Target: a formation energy of -0.9821 eV/atom, within 0.0600 eV/atom, among 10 crystals that contain indium. Method: r2SCAN+D4 in the unnamed code, one candidate per run. Before the search starts, the mean nearest-neighbour distance of the candidates is already available from earlier calculations. The values are collected here.

```json
[
  {"candidate": "InSe", "structure": "Pnnm", "mean nearest-neighbour distance (Å)": 2.64},
  {"candidate": "Al2GaInS6", "structure": "R3", "mean nearest-neighbour distance (Å)": 2.40},
  {"candidate": "GaInSe2", "structure": "P6_3mc", "mean nearest-neighbour distance (Å)": 2.56},
  {"candidate": "GaIn2Sb3", "structure": "P3m1", "mean nearest-neighbour distance (Å)": 2.74},
  {"candidate": "Ga5InN6", "structure": "P3m1", "mean nearest-neighbour distance (Å)": 1.95},
  {"candidate": "In6TeSe2S3", "structure": "Cm", "mean nearest-neighbour distance (Å)": 2.60},
  {"candidate": "In2AsP", "structure": "R3m", "mean nearest-neighbour distance (Å)": 2.57},
  {"candidate": "In2O3", "structure": "Ia-3", "mean nearest-neighbour distance (Å)": 2.14},
  {"candidate": "GaInCdO4", "structure": "Imma", "mean nearest-neighbour distance (Å)": 2.05},
  {"candidate": "Ga2In2Se3S", "structure": "P3m1", "mean nearest-neighbour distance (Å)": 2.53}
]
```

Earlier results for crystals that contain indium show that those with a larger mean nearest-neighbour distance mostly have a higher formation energy. This guides the choice of the next candidate. We start with GaInCdO4. Its formation energy comes out as -1.8058 eV/atom. The value is too low, so the search turns to a larger mean nearest-neighbour distance: Al2GaInS6, at 2.40 Å, gives -1.0197 eV/atom. With this the search is complete. This crystal meets the target of -0.9821 eV/atom within the tolerance.